**Crystals of space group Cm: a search by minimum direct gap**

I look among 9 crystals of space group Cm for one with a minimum direct gap of 1.43 eV, within 0.10 eV. Each candidate is calculated separately with optB88-vdW in SIESTA. All calculations start from structures relaxed with another method, PBEsol.

I list the known mean atomic mass for each candidate here.

```json
[
  {"candidate": "MgZnSi2O6", "mean atomic mass (u)": 24.18},
  {"candidate": "Sc2Al3BN6", "mean atomic mass (u)": 22.14},
  {"candidate": "ScAl3N4", "mean atomic mass (u)": 22.74},
  {"candidate": "Si7SnC8", "mean atomic mass (u)": 25.71},
  {"candidate": "Al3GaIn2N6", "mean atomic mass (u)": 38.70},
  {"candidate": "YSc2Al3N6", "mean atomic mass (u)": 28.65},
  {"candidate": "InAlSb2", "mean atomic mass (u)": 96.33},
  {"candidate": "Zn3Cd3SeS5", "mean atomic mass (u)": 64.39},
  {"candidate": "Sc2Ge2Te3Se2", "mean atomic mass (u)": 86.21}
]
```

For crystals of space group Cm, a higher mean atomic mass has mostly gone with a smaller minimum direct gap in earlier results, and this guides my choice. I begin the search with MgZnSi2O6 and obtain 3.77 eV. This is too high, so I take a crystal with a higher mean atomic mass next: Sc2Ge2Te3Se2, whose mean atomic mass is 86.21 u. It gives 1.13 eV. Too low. The next candidate should have a lower mean atomic mass, so I pick Zn3Cd3SeS5 (64.39 u), which gives 1.47 eV. So this crystal is the one I wanted, and I stop here.